Among 16 boron interstitials, one with a defect formation energy of 3.39 eV, within 0.10 eV, is sought. Each candidate gets its own PET-OMAD-S calculation in UPET.

From earlier calculations, maximum shift of a host atom for each candidate is as follows.

| candidate | crystal structure | defect | max. shift of a host atom (Å) |
|---|---|---|---|
| Ta2C | CdI2 type | B interstitial, cell of 28 atoms | 0.109 |
| PdPtSi2 | Pmc2_1 | B interstitial, cell of 33 atoms | 1.140 |
| TaNbMo2C2 | P3m1 | B interstitial, cell of 25 atoms | 0.079 |
| LaPt5 | P6/mmm | B interstitial, cell of 37 atoms | 0.858 |
| WMoN2 | P3m1 | B interstitial, cell of 37 atoms | 1.144 |
| Ti | fcc | B interstitial, cell of 28 atoms | 0.123 |
| W3MoN4 | P3m1 | B interstitial, cell of 33 atoms | 1.047 |
| WMoB | P3m1 | B interstitial, cell of 28 atoms | 0.117 |
| NbAl2Ru3 | Cmmm | B interstitial, cell of 25 atoms | 0.445 |
| Zr4HfTiSi4 | P4/m | B interstitial, cell of 31 atoms | 0.259 |
| Pt2MoSi3 | Pmc2_1 | B interstitial, cell of 25 atoms | 0.403 |
| HfN | rock salt | B interstitial, cell of 55 atoms | 1.512 |
| Ti2NO | R-3m | B interstitial, cell of 29 atoms | 1.458 |
| LaB6 | Pm-3m | B interstitial, cell of 29 atoms | 0.781 |
| WC | WC type | B interstitial, −1.5% biaxial strain in the (0001) plane, cell of 37 atoms | 0.059 |
| TiAu | P4/nmm | B interstitial, cell of 33 atoms | 0.398 |

Guide for the choice: in earlier results for boron interstitials, maximum shift of a host atom and defect formation energy mostly rise together, a larger maximum shift of a host atom with a higher defect formation energy. The B interstitial in Ta2C is calculated first and gives -0.17 eV. To raise the result, the next crystal has a larger maximum shift of a host atom: the B interstitial in Ti2NO, at 1.458 Å. Its calculation gives 3.34 eV. The search ends here, with this crystal as the answer.